## Target volume per atom across crystals that contain beryllium

This search looks for a volume per atom of 11.055 Å³, within 0.600 Å³, among 16 crystals that contain beryllium, calculating one candidate at a time with PBE in Quantum ESPRESSO 7.5.

The table lists the known mean atomic mass of each candidate.

| candidate | structure | mean atomic mass (u) |
|---|---|---|
| TiBeB | P-6m2 | 22.56 |
| Be3CdSe3S | R3m | 51.05 |
| Be2Cd2TeSe3 | Pmm2 | 75.92 |
| Be3InSb2P | P-6m2 | 59.48 |
| BeAu | CsCl type | 102.99 |
| MgBe | Pmma | 16.66 |
| BeAg4O6 | R-3m | 48.77 |
| BeF2 | fluorite | 15.67 |
| ZnBe10CdO12 | P1 | 19.16 |
| Be3BiP | Pmm2 | 53.40 |
| TiBeCo2 | Heusler | 43.69 |
| Be5Pd | F-43m | 25.25 |
| BeNiO2 | P3m1 | 24.93 |
| LiBeAs | P4/nmm | 30.29 |
| Zn4BeSe5 | I-4m2 | 66.54 |
| BePd | CsCl type | 57.72 |

For crystals that contain beryllium, earlier results show mean atomic mass and volume per atom mostly rising together. A higher mean atomic mass therefore points to a larger volume per atom.

The search starts with BeAu, which gives 12.993 Å³. Since the result lies above the target, Be2Cd2TeSe3 comes next, with a lower mean atomic mass of 75.92 u. Its value is 24.424 Å³. Against the rule of thumb, Be2Cd2TeSe3 lands further from the target. The mean atomic mass alone does not decide the outcome, and the search continues. Since the result lies above the target, BeF2 comes next, with a lower mean atomic mass of 15.67 u. Its value is 7.958 Å³. A linear estimate gives a mean atomic mass of about 27.00 u for the target. Among those left, Be5Pd with 25.25 u is closest, and its value is 8.929 Å³. The last two results, joined by a straight line, place the target at a mean atomic mass of about 46.23 u. TiBeCo2, at 43.69 u, is nearest and gives 10.883 Å³. This crystal is the one sought, and the search ends.